We ask at which biaxial strain in the (0001) plane the density of MgAl2SiO6 (P-3m1) reaches 3.37 g/cm³, within 0.01 g/cm³, and answer with PBE+D3(BJ) calculations in VASP. Here the calculation accepts only a few settings, namely -3, -1.5, 0, +1.5 and +3 %.

The first run, at 0 %, gives 3.31 g/cm³. The last value is too low, and stretching a crystal usually lowers its density. So we step to -3 %, where the calculation returns 3.45 g/cm³. If we draw a straight line through the last two results, it hits the target near -1.3 %. At -1.5 %, the nearest setting, we obtain 3.37 g/cm³. The result matches 3.37 g/cm³ within the tolerance, which ends the search.